Which of 10 crystals of space group P4mm has a mean nearest-neighbour distance of 2.159 Å, within 0.020 Å? The mean nearest-neighbour distance is calculated with r2SCAN+D3(BJ) in VASP, one candidate at a time.

The table below gives the known mean atomic mass of each candidate.

| candidate | mean atomic mass (u) |
|---|---|
| ZnCdSn2O4 | 59.90 |
| MgTiSe3 | 61.82 |
| MgTiS3 | 33.67 |
| MgZrO3 | 32.71 |
| CuSn5O6 | 62.76 |
| MgTiO3 | 24.03 |
| MgSn3O4 | 55.55 |
| ZnCu2SnO4 | 46.90 |
| MgSn5O6 | 59.49 |
| In2BiAs | 128.39 |

The choice is guided by a trend seen earlier for crystals of space group P4mm. Those with a higher mean atomic mass mostly show a larger mean nearest-neighbour distance. The search begins with ZnCdSn2O4, whose mean nearest-neighbour distance is 2.134 Å. The result is too low. We move to a crystal with a higher mean atomic mass, CuSn5O6 (62.76 u), which gives 2.147 Å. Since this lies within the tolerance, the search ends with this crystal.